Finding the biaxial strain in the (0001) plane at which Fe2Si (P-3m1) has the required density

At which biaxial strain in the (0001) plane does the density of Fe2Si (P-3m1) reach 7.336 g/cm³, within 0.008 g/cm³? This is answered with PBEsol calculations in the unnamed plane-wave code. The accessible settings are limited to -0.5, 0, +0.5 and +1 %, and no intermediate values can be run.

The search starts at 0 %, which gives 7.443 g/cm³. At this stage the value is too high. Given that stretching a crystal usually lowers its density, +1 % is the setting to try next, and it gives 7.339 g/cm³. The target of 7.336 g/cm³ is met at +1 %, with 7.339 g/cm³, after two runs.